# Determination of the biaxial strain in the (100) plane that sets the mean nearest-neighbour distance of Si3GeO8 (C2/m)

Question: at which biaxial strain in the (100) plane does the mean nearest-neighbour distance of Si3GeO8 (C2/m) reach 1.770 Å, within 0.002 Å? Calculations with PBEsol in VASP are used to answer it. Only the settings -1, 0, +1 and +2 % are accessible to the calculations.

Starting point: +1 %, with a result of 1.790 Å. So far the result is too high. It is known that stretching a crystal usually moves its atoms apart. The next setting is therefore 0 %, and it yields 1.780 Å. The last two runs define a straight line that meets the target at about -1.0 %. At -1 %, the nearest setting available, the result is 1.770 Å. This meets the target of 1.770 Å within the tolerance, and the search is complete after three runs.